### Setting the pressure to obtain a target c-axis Drude plasma energy for Lu (hcp)

Our question concerns Lu (hcp): what pressure brings its c-axis Drude plasma energy to 6.2 eV, give or take 0.1 eV? To find out, we run PBEsol calculations in the unnamed code. Keep in mind that runs are available only at 0, 2, 4 and 8 GPa, so the answer has to be one of these values.

As a starting point we take 0 GPa, and the result is 5.5 eV. Run one took an extreme setting and fell short. Settings on one side are all that is left. Trying 4 GPa gives 5.9 eV. Fitting a straight line through the last two runs, we expect the target at about 7.0 GPa, so the next run is at 8 GPa, the nearest possible setting. It gives 6.2 eV. That is close enough to the target of 6.2 eV, and the search stops after three runs.